Volume per atom among crystals of the CdI2 type

We search 12 crystals of the CdI2 type for a volume per atom of 17.523 Å³, within 0.700 Å³, calculating one candidate at a time with PBE in the unnamed plane-wave code.

Each candidate's mean atomic mass is known beforehand and is given here.

```json
[
  {"candidate": "CuH2", "mean atomic mass (u)": 21.85},
  {"candidate": "SrW2", "mean atomic mass (u)": 151.77},
  {"candidate": "CsTi2", "mean atomic mass (u)": 76.21},
  {"candidate": "CdF2", "mean atomic mass (u)": 50.14},
  {"candidate": "ZnH2", "mean atomic mass (u)": 22.47},
  {"candidate": "PtH2", "mean atomic mass (u)": 65.70},
  {"candidate": "Zn2O", "mean atomic mass (u)": 48.92},
  {"candidate": "WF2", "mean atomic mass (u)": 73.95},
  {"candidate": "Cd2O", "mean atomic mass (u)": 80.27},
  {"candidate": "Sr2Ru", "mean atomic mass (u)": 92.10},
  {"candidate": "Si2C", "mean atomic mass (u)": 22.73},
  {"candidate": "Si2B", "mean atomic mass (u)": 22.33}
]
```

Among crystals of the CdI2 type, a higher mean atomic mass has mostly gone with a larger volume per atom in earlier results, and the search uses this as a guide.

Starting with Si2C, the result is 10.786 Å³. Below the target, the search moves to a higher mean atomic mass and takes CdF2 (50.14 u). This gives 18.101 Å³. This crystal meets the target of 17.523 Å³ within the tolerance, and the search stops.